Here we search for the biaxial strain in the (0001) plane that gives ScInN2 (P3m1) a maximum zone-centre phonon frequency without LO shift of 601 cm⁻¹, to within 1 cm⁻¹. The calculations are done with r2SCAN, using the unnamed code. The settings available to us are limited to -3, -2, -1 and 0 %, so the search has to stay within these values.

We begin at 0 %. This first run gives 572 cm⁻¹. With −1 %, the next run gives 581 cm⁻¹. We chose this setting because the first run, made at one end of the range, gave a value that was too low, which leaves only the settings on one side. A straight line through the last two runs reaches the target at about −3.2 %. The nearest setting available is −3 %, and it gives 601 cm⁻¹. This is within the tolerance, so we stop. In total the search needed three runs.